## Si7Sn (P-43m): setting the mean nearest-neighbour distance by biaxial strain in the (001) plane

At which biaxial strain in the (001) plane does the mean nearest-neighbour distance of Si7Sn (P-43m) reach 2.4213 Å, within 0.0008 Å? We answer this with MACE-MPA-0 calculations in MACE 0.3.16. The calculations can be run at -1, -0.5, 0, +0.5 and +1 % and at no other settings.

At 0 %, the calculation gives 2.4173 Å. So far the result is too low. It is known that stretching a crystal usually moves its atoms apart, so +0.5 % is the next setting to try. It gives 2.4209 Å. With this result inside the tolerance, the search is complete.